I wanted to find, among 15 crystals of space group Pm, one with a maximum zone-centre phonon frequency without LO shift of 733 cm⁻¹ give or take 10 cm⁻¹. Each candidate was calculated in turn with MACE-MPA-0 in MACE.

The table below lists the volume per atom of every candidate, as known from earlier calculations.

```
candidate     volume per atom (Å³)
Fe3Co3AsP2                  11.257
Cr3WO8                      11.478
SiGeSn2                     28.185
VCo3Ni2SiGe2                11.928
Zr3HfSi3Ge                  17.756
TiPtRu2Si4                  14.482
Ni3RuSi3Ge                  12.952
Zr4HfVN6                    11.646
Si4Sn3C                     22.333
TiFe3B4                      8.435
CoPd3Si2Ge2                 14.698
NbPt4MoSi6                  15.018
HfTi2NiSi4                  14.621
AlIn2As3                    27.379
ZrHfIrP                     17.728
```

Earlier results for crystals of space group Pm suggest that the maximum zone-centre phonon frequency without LO shift is mostly lower when the volume per atom is larger. That guided my choice.

1. For SiGeSn2, my first candidate, the maximum zone-centre phonon frequency without LO shift is 355 cm⁻¹.
2. To bring the value up, Cr3WO8 is chosen for its smaller volume per atom (11.478 Å³). Result: 676 cm⁻¹.
3. Linearly, the last two results point to a volume per atom of about 8.511 Å³. The nearest remaining crystal is TiFe3B4 with 8.435 Å³. It comes out at 727 cm⁻¹.

So this is the crystal I was looking for.